Aim: among 8 crystals of space group R-3m, find one with an effective electron mass of 0.27 mₑ, within 0.02 mₑ. Candidates are calculated one by one with optB88-vdW in VASP. Candidates and their band gap from prior calculations:

\begin{tabular}{lr}
\hline
candidate & band gap (eV) \\
\hline
GeSb2Te4 & 0.3 \\
Si3Ge2 & 0.6 \\
AlSiTe & 1.0 \\
ScAgF4 & 2.4 \\
GeBi2Te4 & 0.6 \\
YGaN2 & 1.7 \\
ScInN2 & 1.9 \\
LuAgF4 & 2.2 \\
\hline
\end{tabular}

For crystals of space group R-3m, band gap and effective electron mass have mostly risen together in earlier results: a larger band gap, a larger effective electron mass. Candidates are picked accordingly.

First candidate: ScAgF4, with an effective electron mass of 0.65 mₑ.

Since the value is above the target, Si3Ge2 follows, with its smaller band gap of 0.6 eV. It gives 0.27 mₑ.

That matches the target within tolerance. The search ends with this crystal.